### Search over pressure for a set mean nearest-neighbour distance in NbAlO4 (P-4m2)

Target: a mean nearest-neighbour distance of 1.907 Å for NbAlO4 (P-4m2), within 0.001 Å. The setting varied is pressure, and each run uses MACE-MPA-0 in MACE. Only the following settings can be calculated: 0, 2, 4, 6 and 8 GPa.

The search starts at 0 GPa, which gives 1.915 Å. With the result too high and given that pressure usually brings the atoms closer together, the search moves to 2 GPa: 1.912 Å. A straight line through the last two runs reaches the target at about 5.3 GPa. The nearest available setting is 6 GPa, which gives 1.907 Å. That meets the target of 1.907 Å within the tolerance, and the search stops after three runs.